Among 9 crystals of four elements, we look for one whose band gap equals 1.62 eV, within 0.20 eV, calculating one candidate after another with r2SCAN0 in the unnamed plane-wave code. The crystal structures come from a prior relaxation with rVV10. The mean atomic mass of each candidate is already known and appears in the table below.

| candidate | mean atomic mass (u) |
|---|---|
| MnCoBr2Cl2 (C2/m) | 57.43 |
| ScGe2SbTe5 (P3m1) | 105.55 |
| MgMnBr2Cl2 (C2/m) | 51.66 |
| GeBi2Te2Se2 (R3m) | 129.10 |
| GeSb2Te2Se2 (R3m) | 104.18 |
| MnNiBr2Cl2 (C2/m) | 57.39 |
| ScGe2SbS5 (P3m1) | 52.48 |
| ScGe2SbSe5 (P3m1) | 78.54 |
| MnZnBr2Cl2 (C2/m) | 58.50 |

The choice follows a trend in earlier results for crystals of four elements: where the mean atomic mass is higher, the band gap is mostly smaller.

1. The search begins with GeBi2Te2Se2. Its band gap comes out at 0.61 eV.
2. The result lies below the target. We move to a lower mean atomic mass and take ScGe2SbTe5 (105.55 u), which yields 1.18 eV.
3. A linear estimate from the last two results points to a mean atomic mass near 87.37 u. The closest remaining candidate is ScGe2SbSe5, at 78.54 u, and it yields 1.64 eV.

This crystal is the one the search looks for, so the search ends here.